Sought is the strain along [100] under uniaxial stress that brings the volume per atom of ThAl (Cmcm) to 27.16 Å³, to within 0.02 Å³, as calculated with r2SCAN in the unnamed code. The setting must be one of 0, +1.2, +2.4 and +3.6 %, as no other runs are possible.

Run one is made at 0 % and gives 26.89 Å³. So far the result is too low, and stretching a crystal usually gives it more volume. This points to +2.4 % as the next setting. It gives 27.15 Å³. Since this lies within the tolerance of the target value, no further runs are needed.